At which biaxial strain in the (010) plane does the maximum zone-centre phonon frequency without LO shift of PtMo (Pmma) reach 242 cm⁻¹, within 1 cm⁻¹? This was determined with r2SCAN calculations in the unnamed code. Only the settings -2.4, -1.6, -0.8 and 0 % were accessible in the calculations.

The search begins at 0 %, where the result is 222 cm⁻¹. At the outermost setting the value already fell short of the target, which leaves settings on one side only. Of these, −1.6 % is run next, with a result of 237 cm⁻¹. The linear estimate based on the last two runs is about −2.13 %. Running at the nearest available setting, −2.4 %, yields 242 cm⁻¹. The result meets the target of 242 cm⁻¹ within the tolerance, which ends the search.